### Finding a target minimum direct gap among crystals of space group Cm that contain phosphorus

One candidate at a time, the minimum direct gap of 12 crystals of space group Cm that contain phosphorus is calculated with PBEsol in Quantum ESPRESSO until one comes to 0.93 eV, within 0.05 eV.

Earlier calculations give the formation energy of each candidate:

| candidate | formation energy (eV/atom) |
|---|---|
| Al2InAs2P | -0.3804 |
| Al5GaSb4P2 | -0.2009 |
| Al3Ga2P5 | -0.5067 |
| Al6SbAsP4 | -0.4541 |
| In6AsP5 | -0.2050 |
| Al3Ga3InP7 | -0.4430 |
| B6AsP5 | -0.3630 |
| Al4SbAs2P | -0.3583 |
| Ga5As2P3 | -0.3637 |
| Ga6AsP5 | -0.3885 |
| Al6AsP5 | -0.5521 |
| Al6PN5 | -1.1766 |

In earlier results for crystals of space group Cm that contain phosphorus, the minimum direct gap is mostly smaller when the formation energy is higher. This is used to choose the next candidate. The search starts with Al6SbAsP4, which gives 1.01 eV. Too high. The next choice is Ga6AsP5, whose formation energy is higher at -0.3885 eV/atom. It yields 1.39 eV. Against expectation, Ga6AsP5 moved the result away from the target. The formation energy is a rough guide only. Since the value is above the target, a candidate with a higher formation energy follows: Al5GaSb4P2, at -0.2009 eV/atom. Result: 0.44 eV. A straight line through the last two results puts the target at a formation energy of about -0.2977 eV/atom. Of the remaining candidates, Al4SbAs2P comes nearest, with -0.3583 eV/atom. It gives 0.94 eV. It matches the target of 0.93 eV. Search complete after four runs.